Finding the biaxial strain in the (0001) plane at which Ta2Nb2CN3 (P3m1) reaches a target mean nearest-neighbour distance

At which biaxial strain in the (0001) plane does the mean nearest-neighbour distance of Ta2Nb2CN3 (P3m1) reach 2.214 Å, within 0.001 Å? Calculations with PET-OMat-S in UPET 0.3.1 are used to find it. The available settings are 0, +0.5, +1 and +1.5 %, and runs at any other setting are not possible.

Run 1, at 0 %: 2.211 Å.

Value too low. The correction follows from the fact that stretching a crystal usually moves its atoms apart, so +0.5 % is run next and gives 2.215 Å.

This is within the tolerance, and the search ends after two runs.